Which of 8 crystals that contain nitrogen has a band gap of 4.965 eV, within 0.100 eV? We calculate the band gap candidate by candidate with PBE0 in the unnamed plane-wave code. Before these calculations, we relax the crystal structures with PBE.

We start from the mean atomic mass, which is known for all candidates:

\begin{tabular}{lr}
\hline
candidate & mean atomic mass (u) \\
\hline
Sc3InN4 (Cmmm) & 38.2 \\
YScInN3 (Imm2) & 48.5 \\
YScAlN3 (P3m1) & 33.8 \\
Y2Al3BN6 (Cm) & 29.5 \\
AlN (zinc blende) & 20.5 \\
YAlIn2N4 (Cm) & 50.2 \\
YSc4GaN6 (C2) & 35.2 \\
ZrGeN2 (R-3m) & 48.0 \\
\hline
\end{tabular}

Among crystals that contain nitrogen, a higher mean atomic mass has mostly gone together with a smaller band gap in earlier results, and the search makes use of this.

1. The search opens with YScAlN3. Its band gap is 2.067 eV.
2. To raise the result, we pick AlN, whose mean atomic mass is lower at 20.5 u. The calculation gives 5.261 eV.
3. This is too high, so we take a crystal with a higher mean atomic mass next: Y2Al3BN6, whose mean atomic mass is 29.5 u. It gives 4.004 eV.

The search ends here without a match. The results so far and the search rule place the wanted mean atomic mass between 20.5 u and 29.5 u, but none of the untried candidates falls in that range. The closest value comes from AlN, at 5.261 eV.